In this example we search 9 films with (010) faces that contain selenium for a band gap of 1.577 eV, allowing 0.060 eV, and we calculate the band gap of one candidate at a time with r2SCAN in VASP.

The following table summarises the mean nearest-neighbour distance for all candidates, as obtained in earlier calculations.

| candidate | crystal structure | film | mean nearest-neighbour distance (Å) |
|---|---|---|---|
| Zn5TeSeS3(010) | Imm2 | 3.9 Å | 2.3056 |
| ZnCdSeS(010) | Pmc2_1 | 21.1 Å | 2.4225 |
| ZnCdSe2(010) | Pmc2_1 | 21.6 Å | 2.5013 |
| Rb2Pd3Se4(010) | Fddd | 8.5 Å | 2.6597 |
| Cd2Pb3Se5(010) | C2/m | 12.0 Å | 2.8057 |
| Ag4TeSe(010) | Pc | 8.7 Å | 2.6423 |
| Cd3Te2Se(010) | Imm2 | 13.5 Å | 2.7054 |
| KSeCN(010) | Pbcm | 10.0 Å | 1.7522 |
| BeCd4Te3Se2(010) | Cm | 6.5 Å | 2.5337 |

Within films with (010) faces that contain selenium, earlier results show that a smaller band gap is mostly found together with a larger mean nearest-neighbour distance, and we let this guide the choice.

Our first choice is Rb2Pd3Se4(010), for which we obtain 0.000 eV. To raise the result, a candidate with a smaller mean nearest-neighbour distance is selected: ZnCdSeS(010) (2.4225 Å), giving 1.738 eV. A straight line through the last two results puts the target at a mean nearest-neighbour distance of about 2.4445 Å. Of the crystals left, ZnCdSe2(010) comes nearest, with 2.5013 Å, and it gives 1.586 eV. This crystal thus meets the target of 1.577 eV within the tolerance, and the search is complete after three runs.